For GeO2 (P3_221), we seek the biaxial strain in the (10-10) plane at which the in-plane stress equals 1.598 GPa within 0.200 GPa, using PBE calculations in CP2K. For reference, the available settings are -2, -1, +1 and +2 %, and no others.

Starting at -1 %, the calculation gives -0.888 GPa. A value that is too low calls for a change of setting, and more stretching needs more tensile stress. The next choice is +1 %, with a result of 0.851 GPa. The last two points define a straight line that meets the target at about +1.9 %. At +2 %, the closest available setting, the value is 1.702 GPa. This falls within the tolerance, so the search is complete.

All runs described so far appear in the following table, in the order they were carried out.

```
strain (%)	in-plane stress (GPa)
-1	-0.888
1	0.851
2	1.702
```